To find which of 10 crystals that contain boron has a volume per atom of 16.7 Å³ within 0.5 Å³, I calculated the candidates one by one with PBE in the unnamed code.

The following table lists the mean atomic mass of each candidate, which was known before the search.

| candidate | mean atomic mass (u) |
|---|---|
| ZrB2 (R-3m) | 37.61 |
| B5C2 (P6/mmm) | 11.15 |
| WSiB4 (F-43m) | 42.53 |
| TaAl5B (P6/mmm) | 46.67 |
| SrB (P2_13) | 49.22 |
| BN (P4_322) | 12.41 |
| B6Se (R-3m) | 20.55 |
| Al2Ge3B3N (P4/mmm) | 35.37 |
| Pd4B (Pmm2) | 87.30 |
| BBi2 (Pnnm) | 142.92 |

In earlier results for crystals that contain boron, the ones whose mean atomic mass is higher mostly have a volume per atom that is larger. This trend, which I apply only within crystals that contain boron, guided the choice.

1. The first candidate is BN, whose volume per atom comes out as 6.5 Å³.
2. To raise the result, I turned to SrB, which has a higher mean atomic mass of 49.22 u. Its result is 23.0 Å³.
3. Drawing a straight line through the two most recent results gives a mean atomic mass of roughly 35.17 u. I therefore calculated Al2Ge3B3N (35.37 u), the nearest candidate left, and obtained 13.4 Å³.
4. Linearly, the last two results suggest a mean atomic mass of roughly 40.13 u. The nearest remaining candidate, WSiB4 (42.53 u), gives 15.5 Å³.
5. The value is below the target. Moving to a higher mean atomic mass, I calculated TaAl5B, whose mean atomic mass is 46.67 u, and found 17.0 Å³.

That is within the tolerance of the target, and I stopped the search at this crystal.